## The density of Pt (fcc) as a function of strain along [110] under uniaxial stress

Goal: a density of 21.28 g/cm³ for Pt (fcc), within 0.01 g/cm³, by choice of strain along [110] under uniaxial stress. The runs are done with r2SCAN in the unnamed code. Only the settings -2.4, -1.6, -0.8 and 0 % are available for runs.

The search begins at 0 %, with a result of 21.17 g/cm³. It is known that stretching a crystal usually lowers its density. The value so far is too low, so the next run uses -0.8 %, with a result of 21.20 g/cm³.

A straight line through the last two runs reaches the target at about -2.93 %. The nearest available setting is -2.4 %, which gives 21.28 g/cm³. This meets the target of 21.28 g/cm³ within the tolerance, and the search stops.